Below, 16 crystals that contain magnesium are examined one at a time until one has a density within 0.200 g/cm³ of 5.420 g/cm³. Each density is calculated with PBE in VASP. The table below gives the mean atomic mass of every candidate, which is known beforehand.

```
candidate          structure  mean atomic mass (u)
Mg2ZnHgO4               Imm2                 47.32
MgTl2As2                R-3m                116.58
BaMgC2O6                R-3m                 28.17
LiMgSb          half-Heusler                 51.00
TmMg               CsCl type                 96.62
Ca2MgTeO6              Fm-3m                 32.81
MgSnN2                  Ima2                 42.76
Mg2Zn2Ge3SnO12            R3                 35.40
MgMnSe2                P-4m2                 59.30
Mg3Zn2CdTe6             P3m1                 90.14
MgCd3S4                 Amm2                 61.22
MgZn2WO6                I4/m                 43.49
SrMg2                   Cmcm                 45.41
MgAl2                 I4/mmm                 26.09
Mg2Zn                  P-6m2                 38.00
Mg4Al6SO12             I-43m                 21.01
```

We rely on a trend seen in earlier results for crystals that contain magnesium. Those with a higher mean atomic mass mostly have a higher density.

For the first candidate, LiMgSb, the density comes out as 3.914 g/cm³. Too low. Moving to a higher mean atomic mass, the search takes Mg3Zn2CdTe6, at 90.14 u, which returns 4.522 g/cm³. The value lies below the target. The next candidate, TmMg, has a higher mean atomic mass of 96.62 u and yields 5.595 g/cm³. This is the crystal we were looking for, and the search ends here.